Task: search 11 crystals that contain lanthanum for a band gap of 4.76 eV within 0.20 eV, running r2SCAN in VASP 6.6.1 for one candidate at a time. Structures: relaxed with PBE before the calculations reported here.

Each candidate's mean atomic mass is available from the start:

```
candidate    structure  mean atomic mass (u)
Ba3La2Bi3        P-4m2                164.59
LaGaO3          I4/mcm                 51.33
La3FeO6           P3m1                 56.86
LaRhGe3           I4mm                 91.94
La2TiMnO6       P4/mmm                 47.66
LaPd5           P6/mmm                111.83
Cs2LaLuS4         C2/m                 88.49
Ba2LaNbO6         C2/m                 60.25
LiLaHf3PbO9       P3m1                 68.83
LaAl2BiO6           R3                 49.78
LaLuAl2O6         Pmma                 46.38
```

For crystals that contain lanthanum, earlier results show that those with a higher mean atomic mass mostly have a smaller band gap, so the choice follows mean atomic mass.

The first candidate is Ba3La2Bi3, with a band gap of 0.00 eV. Since the value is too low, LiLaHf3PbO9 follows, its mean atomic mass being lower at 68.83 u. It yields 4.11 eV. The last two results, on a straight line, meet the target at a mean atomic mass of about 53.69 u. Nearest among those left: LaGaO3, 51.33 u, giving 3.89 eV. With LaGaO3, the result departs from the target despite the rule of thumb. Mean atomic mass is therefore not everything, and we proceed. To bring the value up, we choose a lower mean atomic mass. LaLuAl2O6 has 46.38 u and gives 4.78 eV. Its value matches 4.76 eV within the tolerance, so this is the crystal looked for.